### Finding the biaxial strain in the (110) plane that gives Cu2ZnSnS4 (I-4) a target mean nearest-neighbour distance

Which biaxial strain in the (110) plane brings the mean nearest-neighbour distance of Cu2ZnSnS4 (I-4) to 2.364 Å, within 0.001 Å? The answer is sought with HSE06 in VASP. Calculations are available only at the following settings: 0, +0.8, +1.6 and +2.4 %.

At 0 %, the result is 2.343 Å. So far the result is too low. It is known that stretching a crystal usually moves its atoms apart. The search therefore continues with +0.8 % and obtains 2.351 Å. The last two runs, joined by a straight line, point to about +2.10 %. The run at +2.4 %, the nearest setting, gives 2.364 Å. The search is complete, since the result now meets the target of 2.364 Å within the tolerance. It used three runs.